### Searching crystals that contain bromine for a target formation energy

The target is a formation energy of -1.459 eV/atom, with a tolerance of 0.030 eV/atom. We compute candidates from 13 crystals that contain bromine one after the other, using revPBE+D3(BJ) in CP2K.

Each candidate comes with a known mean atomic mass, as listed here:

| candidate | mean atomic mass (u) |
|---|---|
| KPbBr3 (cubic perovskite) | 97.2 |
| Cs2Li2BrCl3 (P-4m2) | 58.2 |
| Rb2GeSnIBr5 (Pmmm) | 88.9 |
| RbBr (rock salt) | 82.7 |
| Cs2LiAsBr6 (P4/mmm) | 82.7 |
| CsPbI2Br (Pmmm) | 134.8 |
| Rb2SnPbBr6 (P4/mmm) | 97.6 |
| Rb2CdSnIBr5 (Pmmm) | 92.8 |
| Cs2Li2Br3Cl (P4mm) | 69.4 |
| Rb2SnPbIBr5 (Pmmm) | 102.3 |
| Rb2InAgBr3Cl3 (Fmm2) | 74.0 |
| CsLiBr2 (P4/nmm) | 74.9 |
| SrHgPBr (Pmm2) | 99.8 |

Earlier results for crystals that contain bromine show that those with a higher mean atomic mass mostly have a higher formation energy. This guides the choice of the next candidate.

The search opens with CsPbI2Br. Its formation energy is -1.396 eV/atom.

Since the result is too high, we go to a lower mean atomic mass: Rb2SnPbIBr5, at 102.3 u, gives -1.411 eV/atom.

Too high. Next comes SrHgPBr, with a lower mean atomic mass of 99.8 u. We obtain -0.904 eV/atom.

The result for SrHgPBr moves away from the target, against the rule of thumb. The mean atomic mass is not all that counts. We continue the search. To lower the result, we pick Rb2InAgBr3Cl3, whose mean atomic mass is lower at 74.0 u. The calculation gives -1.451 eV/atom.

That is within the tolerance, so the search has found its crystal.